**Search over share of Al replaced by In for the target band gap of YAlN2 (P3m1)**

At which share of Al replaced by In does the band gap of YAlN2 (P3m1) reach 1.45 eV, within 0.06 eV? We answer this with r2SCAN calculations in VASP. The crystal structures come from a prior relaxation with PBEsol. We can run calculations only at 0, 33.3, 66.7 and 100 %.

The search begins at 100 %, with a result of 1.00 eV. Because the first run already sits at an extreme setting and its value is too low, the search can only move in one direction. The next run takes 66.7 % and yields 1.45 eV. The target of 1.45 eV is met within the tolerance, so no further run is needed.